## Finding the strain along [1-100] under uniaxial stress that gives Fe3Sn (P6_3/mmc) the Sommerfeld coefficient I want

To find the strain along [1-100] under uniaxial stress at which Fe3Sn (P6_3/mmc) has a Sommerfeld coefficient of 35.9 mJ/(K²·mol of atoms) (within 0.1 mJ/(K²·mol of atoms)), I ran a series of PBEsol+DMFT calculations with w2dynamics 1.1.5 on the bands of Quantum ESPRESSO 7.5. Before these calculations, all structures had been relaxed with PBEsol. The DMFT results are for the paramagnetic state at 600 K. Only -0.5, 0, +0.5 and +1 % are available as settings for the runs.

At +1 %, the first result is 36.5 mJ/(K²·mol of atoms).

The first run used the setting at the very end of the range, and its result was too high, so the search continued with the settings on the only side left, beginning with 0 %. It gave 35.9 mJ/(K²·mol of atoms). That falls within the tolerance, so no further runs are needed.